## Which shear strain ε_xy gives CuI (zinc blende) the right energy above the undeformed crystal

The question here is at which shear strain ε_xy the energy above the undeformed crystal of CuI (zinc blende) reaches 1.0 meV/atom, within 0.1 meV/atom. We'll answer it with PBE calculations in the unnamed plane-wave code. The runs are limited to +0.29, +0.57, +0.86, +1.14, +1.43, +1.71 and +2 %, with nothing in between.

We start at +1.43 % and get 1.6 meV/atom. So far the result is too high. The physics helps here: the energy rises as the crystal is deformed further. Following that, we pick +0.86 %, which comes out at 0.6 meV/atom.

The results at +0.86 % and +1.43 % straddle the target, so we go to +1.14 %, between the two, and get 1.0 meV/atom. +1.14 % works, giving 1.0 meV/atom. We needed three runs to get there.